CdO (rock salt): biaxial strain in the (001) plane required for a given strain normal to the plane

Calculations with PET-OMAD-S in UPET were used to find at which biaxial strain in the (001) plane the strain normal to the plane of CdO (rock salt) came to −1.1 %, within 0.2 %. Only the settings -1.6, -0.8, +0.8 and +1.6 % were open to calculation.

A first calculation at −0.8 % yielded 0.8 %. It was known that a crystal that is stretched in a plane usually gets thinner across it. As the value was too high, +0.8 % was chosen next, and it gave −0.8 %. Since the previous step had not gone far enough, the next run went on to +1.6 %. It gave −1.6 %. The results for the neighbouring settings +0.8 % and +1.6 % lay on either side of −1.1 %, and both were outside the tolerance. The closest was −0.8 %, obtained with +0.8 %. Interpolating linearly between the two results gave about +1.10 % for the target.